This search targets a band gap of 3.30 eV, within 0.20 eV, among 12 crystals that contain zirconium. Each candidate is calculated separately with r2SCAN in VASP 6.6.1. Each candidate's mean atomic mass, known in advance, is given in the table.

```
candidate   structure  mean atomic mass (u)
ZrHfNbVO8         I-4                  45.1
NaZrTiBiO6         Cm                  46.7
Lu3ZrTe4        Pm-3m                 140.8
ZrMnF6          Fm-3m                  32.5
Li8ZrSnO8        Amm2                  21.9
ZrIn2S2N2       P-6m2                  59.0
ZrNb2CN2       I4/mmm                  52.8
ZrSnO4           Cmmm                  45.7
LaZrNO2          Imma                  55.2
Zr3NbGe2C2       Cmm2                  67.0
ZrMoN2          P-6m2                  53.8
ZrHfSi2O8          Pm                  37.8
```

Prior data on crystals that contain zirconium link a higher mean atomic mass with a smaller band gap in most cases. This relation directs the search.

For Li8ZrSnO8, the first candidate, the band gap comes out as 3.90 eV. The result exceeds the target. We turn to ZrMnF6, whose mean atomic mass is higher at 32.5 u, and obtain 3.46 eV. With the target of 3.30 eV met, this crystal is the one sought, found after two runs.